Which of 12 crystals that contain indium has a volume per atom of 25.3 Å³ within 0.9 Å³? To answer this, candidates were calculated one after another using PBE as implemented in VASP 6.6.1.

The candidates and their known mean atomic mass are as follows.

| candidate | mean atomic mass (u) |
|---|---|
| ZrIn2Te2 (P-6m2) | 115.21 |
| In3Sb2As (I4/mmm) | 110.48 |
| InAs (P6_222) | 94.87 |
| GaInTe3 (R-3m) | 113.47 |
| In3P2 (P1) | 81.28 |
| In3Mo3Te (R-3m) | 108.56 |
| InB3 (R-3) | 36.81 |
| Al3InN4 (P-4m2) | 31.47 |
| In5Sb2As3 (P2) | 104.24 |
| Zn2InO (P-4m2) | 65.39 |
| BaIn3P3 (Pm-3m) | 82.10 |
| In4SbAs3 (Amm2) | 100.73 |

Earlier results for crystals that contain indium show that those with a higher mean atomic mass mostly have a larger volume per atom, and this trend was used to guide the choice of candidates.

Starting with InAs, the calculated volume per atom is 26.5 Å³.

This is too high, so a crystal with a lower mean atomic mass was chosen next: BaIn3P3, with a mean atomic mass of 82.10 u. It gives 31.6 Å³.

That BaIn3P3 lies further from the target than expected shows that the mean atomic mass is not all that matters. As the result exceeds the target, we turned to Zn2InO, whose mean atomic mass is lower (65.39 u). The calculated value is 17.4 Å³.

A linear estimate from the two most recent results places the target near a mean atomic mass of 74.69 u. The nearest remaining candidate is In3P2, with 81.28 u, which yields 25.9 Å³.

This crystal is therefore the one sought, and the search ends here.